Searching crystals of space group Pmmm for a wanted volume per atom

Which crystal should we pick? The candidates are 11 crystals of space group Pmmm. The goal is a volume per atom of 22.20 Å³, within 0.40 Å³. We compute the volume per atom of each candidate separately, with PBEsol in VASP. We already know the mean atomic mass for every candidate. Here it is:

```
candidate	mean atomic mass (u)
NbCoCuAg	81
CdPb3Te3Se	149
MnFeNi2	57
Ti3NbSi4	44
SrMgMn2O5	34
HfNbV2O8	42
Sc2GaInN4	41
ZrVSi2	50
MnGaNiRh	72
AlIn3As4	84
ScCoH2	26
```

In earlier results for crystals of space group Pmmm, mean atomic mass and volume per atom mostly rise together. So we pick candidates by their mean atomic mass.

We start with ScCoH2. The result is 9.00 Å³. Since the value is too low, a crystal with a higher mean atomic mass is chosen next. This is AlIn3As4, with 84 u, and it gives 22.07 Å³. This crystal is the one we were looking for.